The goal is a minimum direct gap of 1.11 eV for W4Se5S3 (Pm), within 0.01 eV. We change the biaxial strain in the (001) plane and calculate the minimum direct gap with rev-vdW-DF2, using VASP. The available settings are -1.6, -0.8, 0, +0.8 and +1.6 %. No other values can be used.

At 0 %, the first run gives 1.21 eV.

The result is above the target. To find the direction, we run at -0.8 %. This gives 1.16 eV.

From the last two runs, a straight line points to about -1.60 %. We use -1.6 %, the nearest available setting. The result is 1.11 eV.

This is close enough to 1.11 eV. We stop after three runs.